This search looks for the biaxial strain in the (110) plane giving ScNbSi2O8 (I-4m2) a mean nearest-neighbour distance of 1.6838 Å, with a tolerance of 0.0007 Å. Each run is an r2SCAN calculation in VASP. The set-up allows -3.6, -2.4, -1.2 and 0 % only, so any answer has to come from one of these.

First run at 0 %: 1.6984 Å.

Because stretching a crystal usually moves its atoms apart, and the current value is too high, −1.2 % is the setting to try next. It gives 1.6932 Å.

The last two runs, joined by a straight line, point to roughly −3.4 %. Running at −3.6 %, the nearest available, gives 1.6835 Å.

That is near enough to 1.6838 Å. Search finished after three runs.